At which pressure does the lattice parameter a of SiCO4 (C2) reach 8.5825 Å, within 0.0300 Å? We answer this with PBEsol calculations in VASP 6.6.1. Calculations are available only at 0, 2.5, 5 and 7.5 GPa.

We begin at 0 GPa and obtain 8.9148 Å. Because pressure usually shortens the lattice parameters, a value that is too high points to 2.5 GPa. It gives 8.5805 Å. This is within tolerance, and the search ends. Interpolation between the runs places exactly 8.5825 Å at about 2.49 GPa.